This search targets a band gap of 3.78 eV (within 0.01 eV) for BaSrTi2O6 (P4/mmm), varying the biaxial strain in the (100) plane. All runs use GLLB-SC in GPAW. We used structures previously relaxed at the PBEsol level. Runs can be performed at -1.2, 0, +1.2 and +2.4 %, but not at any intermediate setting.

The first calculation, at 0 %, yields 3.87 eV. This is too high, and one run does not show which way to go, so we try +2.4 %, which gives 3.70 eV.

A linear estimate from the last two results points to about +1.3 %, so we run at +1.2 % and obtain 3.78 eV. This is within the tolerance, so the search ends here after three runs.